**Finding a target minimum direct gap among crystals that contain magnesium**

The task: among 11 crystals that contain magnesium, find one with a minimum direct gap of 7.684 eV, within 0.200 eV. Each candidate is calculated in turn with PBE0@PBE in GPAW 26.7.0. Before these calculations, the crystal structures had been relaxed with another method, LDA. The mean atomic mass of each candidate is already known:

```
candidate    structure  mean atomic mass (u)
MgZnO2          P4/mmm                  30.4
Mg3ZnO4           P3m1                  25.3
Mg2SiGeO6           R3                  24.5
MgSnO3             R-3                  38.2
MgZnSe2         P6_3mc                  61.9
MgS        zinc blende                  28.2
MgZn2CdO4         P4mm                  41.4
MgSn2O4           Imma                  46.5
MgO        zinc blende                  20.2
MgCdSn2O4         P4mm                  54.8
MgO          rock salt                  20.2
```

A rule from earlier results applies to crystals that contain magnesium. Those with a higher mean atomic mass mostly have a smaller minimum direct gap. So the mean atomic mass guides the choice.

We start with Mg3ZnO4. The result is 4.801 eV. Too low. We move to a lower mean atomic mass and pick MgO (rock salt) (20.2 u). The result is 7.580 eV. The result matches 7.684 eV within the tolerance. The search among the crystals stops here.